Selection from crystals of space group I4/mmm that contain nickel by maximum atomic spin moment

Which of 15 crystals of space group I4/mmm that contain nickel has a maximum atomic spin moment of 2.029 μB, within 0.100 μB? The maximum atomic spin moment is calculated for one candidate at a time with r2SCAN in VASP 6.6.1. All calculations start from structures previously relaxed with PBEsol. The density of states near the Fermi level of each candidate is known from previous calculations:

| candidate | DOS within 0.2 eV of the Fermi level (states/eV per atom) |
|---|---|
| FeNi3 | 0.858 |
| CoNi8 | 1.034 |
| Fe4CoNi3 | 0.705 |
| Ni2Cu2Ir | 1.170 |
| Co5Ni4 | 0.916 |
| CeGa2Ni2 | 1.001 |
| AlNi7 | 1.004 |
| Co2Ni | 0.821 |
| CoNi3 | 1.149 |
| Ni3Cu4 | 0.745 |
| MnGaNi2 | 0.377 |
| Fe2NiPt | 0.559 |
| Fe2Ni | 0.639 |
| CoNi2Cu2 | 0.893 |
| Fe2CoNi | 0.925 |

In earlier results for crystals of space group I4/mmm that contain nickel, the maximum atomic spin moment is mostly smaller when the density of states near the Fermi level is higher. This is used to choose the next candidate.

For FeNi3, the first candidate, the maximum atomic spin moment comes out as 3.061 μB.

The result exceeds the target. Next is a crystal with a higher density of states near the Fermi level, CoNi8 (1.034 states/eV per atom), which gives 2.005 μB.

This crystal meets the criterion, so no further candidates are checked.